Calculations with AM05 in VASP were used to find the pressure at which Ta (bcc) has a Drude plasma energy of 9.096 eV, within 0.040 eV. The settings at which runs are possible are limited to 0, 5, 10 and 20 GPa.

The search was started at 20 GPa, where 9.960 eV was obtained.

Since the first run already used an extreme setting and its value came out too high, the search could only continue in one direction. The next run was made at 10 GPa, which gave 9.547 eV.

A straight line through the last two results gives about -0.9 GPa for the target. The nearest available setting is 0 GPa, which gave 9.098 eV.

The tolerance is met by this value, so the search was concluded.